Goal: among 9 crystals that contain zirconium, a crystal with a maximum zone-centre phonon frequency without LO shift of 243.5 cm⁻¹ (within 10.0 cm⁻¹). Each candidate was run singly with PET-OMat-S in UPET. The table gives the known mean atomic mass of every candidate.

```
candidate   structure  mean atomic mass (u)
Zr3Ta3In4        Amm2                 127.6
ZrHf3Ti2N6       C2/m                  67.2
Zr2Nb3C2N3        R3m                  52.7
ZrCo6Ge5Sn      P-6m2                  71.3
Zr2Zn5Pd5          Cm                  86.8
Li5Zr2           R-3m                  31.0
Zr2HfCN2        P-3m1                  66.8
ZrHf2TiSi4       Pmm2                  76.1
LiZrS2            R3m                  40.6
```

Earlier results for crystals that contain zirconium showed that those with a higher mean atomic mass mostly had a lower maximum zone-centre phonon frequency without LO shift. This guided the choice of candidates. Run 1 was on Zr2HfCN2. The maximum zone-centre phonon frequency without LO shift came to 589.3 cm⁻¹. The last result was above the target. Next was Zr2Zn5Pd5, chosen for its higher mean atomic mass of 86.8 u, and it gave 307.9 cm⁻¹. Result too high. Moved to a higher mean atomic mass with Zr3Ta3In4 (127.6 u): 236.6 cm⁻¹. The value fell within the tolerance, so the search ended with this crystal.